A crystal is sought among 9 films that contain sulfur whose ionisation energy lies within 0.070 eV of 6.236 eV. The candidates are calculated in turn with PBE, run in VASP 6.6.1. For each candidate, the table lists the mean nearest-neighbour distance obtained in earlier calculations.

```
candidate        crystal structure                     film  mean nearest-neighbour distance (Å)
Mn2TeS(11-20)                  R3m                    4.2 Å                                2.437
Mg4ZnS5(100)                  C2/m                   21.2 Å                                2.487
CuSbS2(010)                   Pnma                    9.6 Å                                2.311
Hf2SN2(11-20)             P6_3/mmc                    5.4 Å                                2.153
Sb2Te2S(010)                  C2/m                    6.2 Å                                2.661
BiSb3Te4S2(010)                 Cm                    6.3 Å                                2.705
Ti2SO3(100)                      –    9 Å, S at the surface                                1.971
CaMgS2(001)                      –  10 Å, Ca at the surface                                2.614
Pb2SeS(110)                 P4/mmm                    9.0 Å                                2.944
```

For films that contain sulfur, earlier results suggest that a larger mean nearest-neighbour distance usually comes with a lower ionisation energy, so the choice follows that trend.

The calculation for CaMgS2(001), the first candidate, gives an ionisation energy of 4.555 eV.

The value is too low. Moving to a smaller mean nearest-neighbour distance, we calculate Ti2SO3(100), whose mean nearest-neighbour distance is 1.971 Å, and obtain 6.260 eV.

Since this value is within the tolerance of the target, the crystal is the one sought, found after two runs.